We determine the share of O replaced by N at which the distance to the site's neighbours of NbVO5 (Cc) reaches 1.901 Å within 0.002 Å, using PET-OMat-S calculations in UPET 0.3.1. Runs are available at 0, 3.33, 5 and 10 % and at no intermediate values.

The first run, at 3.33 %, gives 1.843 Å. This is too low, and one run does not indicate the direction, so a second run at 5 % follows. It gives 1.901 Å. This lies within the tolerance of the target, so the search ends after two runs.